For Na3PSe4 (P-42_1c) I look for the thickness of a film with (100) faces that brings the electron affinity to 4.02 eV, give or take 0.02 eV, using PBE in Quantum ESPRESSO. My calculations are restricted to 7.4, 11, 14.7 and 18.4 Å, so the answer has to come from those runs.

Run 1, at 18.4 Å, gives 4.07 eV. The first run already sat at an end of the available settings and gave a value that is too high. Only one direction is left to try. I took 11 Å, which gives 3.92 eV. The results at 11 Å and 18.4 Å bracket the target. I try 14.7 Å, in between, and get 4.02 eV. That is within the tolerance, so I stop here after three runs.